Here it is shown how the pressure can be found at which the mean nearest-neighbour distance of Ru (hcp) equals 2.6293 Å to within 0.0005 Å. Each run is a calculation with PBEsol in CP2K 2026.2. The choice of settings is limited, since a run can be set up only at 0, 1.5, 3 and 4.5 GPa.

To begin with, a calculation is made at 4.5 GPa. It gives 2.6256 Å.

A value that is too low has been obtained. As pressure usually brings the atoms closer together, the next run is made at 3 GPa. This run yields 2.6290 Å.

The result is close enough to the target, 2.6293 Å, and no further runs are needed. In total, two runs were made.